We look for the biaxial strain in the (0001) plane that brings the density of V3BiSb (R-3m) to 8.649 g/cm³, with a tolerance of 0.005 g/cm³. Each run uses PET-OMat-S in UPET. For this task, you pick your runs from -0.5, 0, +0.5 and +1 % and from nothing else.

At 0 %, the first calculation yields 8.715 g/cm³. So far the result is too high. We know that stretching a crystal usually lowers its density. This tells us which side to search, and the next run uses +0.5 %, which gives 8.688 g/cm³. Drawing a straight line through the last two results puts the target near +1.22 %. The run at +1 %, the nearest setting, gives 8.647 g/cm³. With this result the search is complete.